Using VASP 6.6.1 with PBEsol, we search for the biaxial strain in the (001) plane that brings the mean nearest-neighbour distance of Ti3CN2 (C2/m) to 2.0987 Å within 0.0010 Å. The accessible settings are restricted to -3, -2, -1 and 0 %.

At 0 %, the result is 2.1073 Å. The value is too high. Since stretching a crystal usually moves its atoms apart, the next setting is −1 %, which gives 2.0983 Å. The result lies within tolerance, so the search stops after two runs. Between the runs, interpolation gives about −0.96 % for exactly 2.0987 Å.